Using LDA in Quantum ESPRESSO 7.5, the ionisation energy of CaCl2 (single layer) is calculated at several values of the biaxial strain in its plane until it comes to 8.42 eV, within 0.01 eV. Structural relaxation was done first, with r2SCAN, and the calculations here were run on the resulting structures. The calculations are limited to -1.2, 0, +1.2 and +2.4 %, and no other settings are possible.

At 0 % the result is 8.36 eV.
The result lies below the target. To find the direction, a second point is calculated at +2.4 %. It gives 8.24 eV.
From the last two results, a straight line meets the target at roughly -1.2 %. The run at -1.2 %, the closest available, gives 8.42 eV.
With this, the target 8.42 eV is met within the tolerance. The search is complete.